# Screening of crystals that contain lead for a target minimum direct gap

Calculations with LDA in VASP 6.6.1 are performed on one candidate at a time to find which of 11 crystals that contain lead has a minimum direct gap of 0.8 eV, within 0.1 eV. The geometries used here had been obtained beforehand by relaxation with PBEsol.

Known values of the mean atomic mass for the candidates are collected in the following table.

```
candidate    structure  mean atomic mass (u)
Ba3Pb2O7        I4/mmm                  78.2
WPbO5             Amm2                  67.3
ZrSn2Pb3O9        Pmm2                  72.9
ZrTiPb2O6         I4mm                  64.9
HfTiPb2O6       P4/mmm                  73.7
Pb5TeSe2S2        I4mm                 138.6
CdPb3Te2Se2        R3m                 143.4
ZrTi2Pb3O9          Pm                  63.5
ZrHfPb2O6       P4/mmm                  78.0
ZrTiPb2O6       P4/mmm                  64.9
ZrTi2Pb3O9        Pmm2                  63.5
```

Among crystals that contain lead, a higher mean atomic mass has been found in earlier results to go mostly with a smaller minimum direct gap, and the selection was guided accordingly. A value of 2.3 eV is found for the first candidate, ZrHfPb2O6. The result lies above the target. Accordingly, Pb5TeSe2S2, whose mean atomic mass of 138.6 u is higher, is calculated next and gives 0.3 eV. The result lies below the target. Accordingly, Ba3Pb2O7, whose mean atomic mass of 78.2 u is lower, is calculated next and gives 0.8 eV. The target of 0.8 eV is reached within the tolerance, and the search was completed after three runs with this crystal.